**A search of crystals that contain aluminium for a specified band gap**

We search among 9 crystals that contain aluminium for a crystal with a band gap of 2.27 eV, within 0.10 eV. We calculate the band gap for one candidate at a time with PBE0@PBE in GPAW. The geometries stem from an earlier relaxation at the PBEsol level.

We list the known mean atomic mass of the candidates below.

```
candidate   structure  mean atomic mass (u)
Ga3AlAs4        P-43m                    67
AlAs         wurtzite                    51
MgZrAl4N6          Cm                    26
AlAgPt3O8         R3m                    65
AlGaIn2S6       P-6m2                    52
TaAl2SbO8          Cm                    40
GaAlN2            R3m                    31
Al2GaInN4        P3m1                    37
AlGaIn2Te6         P1                   109
```

The choice of candidates follows a trend seen in earlier results for crystals that contain aluminium. In these, a higher mean atomic mass usually comes with a smaller band gap. We start with TaAl2SbO8 and obtain a band gap of 5.44 eV. To bring the value down, we move to AlGaIn2Te6, which has a higher mean atomic mass (109 u). Its result is 1.99 eV. To bring the value up, we move to Ga3AlAs4, which has a lower mean atomic mass (67 u). Its result is 2.21 eV. This makes it the crystal sought, and the search stops here.